## Which of the crystals of space group Pa-3 has the band gap we need

The question was which of 8 crystals of space group Pa-3 has a band gap of 2.55 eV, to within 0.10 eV. I calculated the band gap for one candidate at a time with AM05 in Quantum ESPRESSO. The structures had already been relaxed with r2SCAN before any of these calculations. Here are the candidates with their mean atomic mass, which we already know:

```
candidate,mean atomic mass (u)
CoS2,41
IrTe2,149
NiS2,41
RhTe2,119
ZnO2,32
MgO2,19
BaO2,56
CdO2,48
```

Earlier results for crystals of space group Pa-3 show that those with a higher mean atomic mass mostly have a smaller band gap, and I used that to guide the choice.

1. I started with MgO2, which came out at 3.84 eV.
2. Being above the target, this pointed towards a higher mean atomic mass, so I took BaO2 next, with a mean atomic mass of 56 u, and got 2.54 eV.

So this is the crystal in question, and the search ended after two runs.